Finding the biaxial strain in the (001) plane that gives Si (diamond) the wanted volume per atom

I looked for the biaxial strain in the (001) plane that brings the volume per atom of Si (diamond) to 19.837 Å³, within 0.030 Å³, using r2SCAN+rVV10 in VASP. The calculations can only be done at -2.4, -1.6, -0.8 and 0 %. Any answer has to come from that set.

First run: 0 %, giving 20.028 Å³. As the value is too high and stretching a crystal usually gives it more volume, the search shifts to -1.6 %. That run gave 19.624 Å³. A straight line through the last two runs hits the target at about -0.76 %. The nearest setting available is -0.8 %, which gives 19.826 Å³. This one is inside the tolerance, which ends the search.